### Finding the strain along [0001] under uniaxial stress at which Si4SnC5 (P3m1) reaches a target band gap

The band gap of Si4SnC5 (P3m1) depends on the strain along [0001] under uniaxial stress. Using PBEsol in Quantum ESPRESSO, we search for the setting that brings it to 0.98 eV, within 0.01 eV. Calculations can be carried out only at the following settings: -2, -1, 0, +1 and +2 %.

The run at 0 % serves as a starting point and gives 0.88 eV. The value is below the target, and one run alone does not indicate the direction of change. A second run at +2 % gives 0.72 eV. According to a straight line through the last two points, the target lies at roughly -1.2 %. At -1 %, the nearest available setting, the value is 0.95 eV. The last step went in the right direction but not far enough, so the next run is made further on, at -2 %. It gives 1.02 eV. Since -2 % and -1 % are neighbouring settings whose results bracket the target of 0.98 eV, and neither result is within the tolerance, no available setting satisfies the condition. The nearest result is 0.95 eV, obtained with -1 %. By linear interpolation the target corresponds to about -1.4 %.